For Ge (P6_3/mmc), we seek the biaxial strain in the (11-20) plane at which the volume per atom equals 23.91 Å³ within 0.08 Å³, using PBEsol calculations in VASP 6.6.1. For reference, the available settings are 0, +1.5, +3 and +4.5 %, and no others.

At 0 %, the first calculation yields 22.79 Å³.

It is known that stretching a crystal usually gives it more volume. With the current value too low, the next setting to try is +3 %, which yields 23.89 Å³.

This lies within the tolerance, so the search ends after two runs.